This study searches for the biaxial strain in the (001) plane that brings the maximum zone-centre phonon frequency without LO shift of Sr2AsF (P4/mmm) to 239.49 cm⁻¹, to within 4.00 cm⁻¹, using PBEsol calculations in Quantum ESPRESSO. Runs can be performed at -3, -2, -1 and 0 %, and at no settings in between.

At 0 %, the first calculation gives a value of 229.43 cm⁻¹.

The opening run sat at one end of the available settings, and the value it produced was too low. The remaining candidates all lie on one side, so -1 % comes next. Its result is 249.98 cm⁻¹. Both neighbouring settings, -1 % and 0 %, miss the tolerance, although the target of 239.49 cm⁻¹ lies between their results. The search therefore reports 0 % as the closest, with 229.43 cm⁻¹. Interpolating linearly between the two results gives an estimate of about -0.5 %.